The goal is a volume per atom of 16.8 Å³, within 0.1 Å³, for ThN (rock salt), and the setting we vary is the share of Th replaced by Y. All runs use PBEsol in the unnamed plane-wave code. The settings open to us are 0, 25, 50, 75 and 100 %, and no runs are possible in between.

At 75 %, the first calculation yields 15.1 Å³. Because the result is too low and the trend is not yet known, a second calculation follows at 50 %, with 15.7 Å³. Drawing a straight line through the last two results puts the target near 4 %, so we run at 0 %, the closest setting available, and get 16.8 Å³. This is within the tolerance, so 0 % is the answer, with a value of 16.8 Å³.